## Search of crystals with the fluorite structure for a wanted density

Among 10 crystals with the fluorite structure, which one reaches a density of 10.0 g/cm³, within 0.2 g/cm³? Candidates are calculated one by one with PBE in the unnamed plane-wave code.

The table lists the known mean atomic mass for each candidate.

```
candidate  mean atomic mass (u)
TlCo2                    107.42
NbH2                      31.64
BaTa2                    166.41
SbH2                      41.26
TlSi2                     86.85
EuSe2                    103.30
ScAs2                     64.93
CrO2                      28.00
TiIn2                     92.50
MnO2                      28.98
```

The choice is guided by a trend seen in earlier results for crystals with the fluorite structure: a higher mean atomic mass mostly goes with a higher density.

1. A first run on NbH2 yields 6.7 g/cm³.
2. Too low. Moving to a higher mean atomic mass, the next candidate is TlCo2 at 107.42 u, giving 10.0 g/cm³.

This crystal matches 10.0 g/cm³ within tolerance, which ends the search.